The density of ZnSnP2 (I-42d) is to be brought to 4.50 g/cm³, within 0.01 g/cm³. The required biaxial strain in the (110) plane is found by runs with PBEsol+D3, done in SIESTA 5.4.2. The runs are limited to 0, +1, +2 and +3 %.

A first run at +1 % gives 4.56 g/cm³.

The present value is too high. The side to search is set by a known relation: stretching a crystal usually lowers its density. Accordingly +2 % is used. It yields 4.50 g/cm³.

The tolerance is met, so no further runs are needed.